Searching films that contain aluminium for a wanted electron affinity

Which of these 11 films that contain aluminium has an electron affinity of 3.627 eV, within 0.070 eV? I answered this with PBE calculations in GPAW, one candidate after another. The crystal structures were relaxed beforehand with PBEsol, not with the method used here. From earlier calculations I already have the band gap for every candidate, listed below.

```
candidate	crystal structure	film	band gap (eV)
Y2ScAlN4(11-20)	–	8 Å, Al at the surface	1.5
Al5As4P(100)	I-4	17.8 Å	0.4
TaAlO4(010)	Pbcn	11.3 Å	3.2
AlGaInN3(100)	P2_1	9.8 Å	1.4
ScAlGa2O6(100)	–	12 Å, Sc at the surface	3.6
GaAlAs2(010)	Cm	10.1 Å	0.8
AlGa2P2N(100)	Imm2	5.4 Å	0.2
AlInAsP(010)	Pm	14.3 Å	0.9
Al3Sb2As(11-20)	P3m1	8.5 Å	0.8
ScAlO3(11-20)	R3m	11.2 Å	3.8
Al2Ga2P2NCl3(100)	–	10 Å, N at the surface	2.2
```

The choice is guided by earlier results for films that contain aluminium, where a larger band gap has mostly come with a smaller electron affinity.

The first run, on ScAlGa2O6(100), gives 2.957 eV.

The value falls short, so the next candidate is Al2Ga2P2NCl3(100), with the smaller band gap of 2.2 eV. I get 4.301 eV.

The last two results define a straight line that reaches the target at a band gap of about 2.9 eV. Of the candidates not yet calculated, TaAlO4(010) (3.2 eV) is closest, and its result is 3.848 eV.

The search did not reach 3.627 eV. Based on what I have computed and on the rule behind the search, the band gap should be somewhere between 3.2 eV and 3.6 eV. None of the untested candidates lies in that range. My closest result is 3.848 eV, which I obtained for TaAlO4(010).